15 crystals of three elements. Looking for a minimum direct gap of 2.528 eV (within 0.200 eV). One calculation per candidate, AK13 in VASP 6.6.1. Structures were relaxed beforehand with a different method, r2SCAN.

Each candidate's mean atomic mass is already available. Here it is.

| candidate | mean atomic mass (u) |
|---|---|
| CdPbO3 (R-3) | 73.5 |
| PbTiO3 (P4mm) | 60.6 |
| MgCd2O3 (P-3m1) | 49.5 |
| Ca2MgO3 (P-3m1) | 25.4 |
| ZnSnO3 (R3c) | 46.4 |
| CdSnO3 (R-3) | 55.8 |
| HfCdO3 (R-3) | 67.8 |
| AlGa3P4 (P3m1) | 45.0 |
| ScPO4 (Cmmm) | 23.3 |
| NbCu3Se4 (I-42m) | 74.9 |
| CaSnO3 (R-3) | 41.4 |
| NbRuP (half-Heusler) | 75.0 |
| Ge3SnO8 (Pmmm) | 38.7 |
| CsCd4P3 (P4/mmm) | 84.4 |
| Ga3AlAs4 (P3m1) | 67.0 |

Earlier results on crystals of three elements: as the mean atomic mass rises, the minimum direct gap mostly falls. A higher mean atomic mass usually means a smaller minimum direct gap. This guides which candidate to try. Run 1 is ZnSnO3. Its minimum direct gap comes out at 2.252 eV. Under target, so lower mean atomic mass next. Candidate AlGa3P4, mean atomic mass 45.0 u. Result: 2.438 eV. This crystal is the one we wanted. Search done after two runs.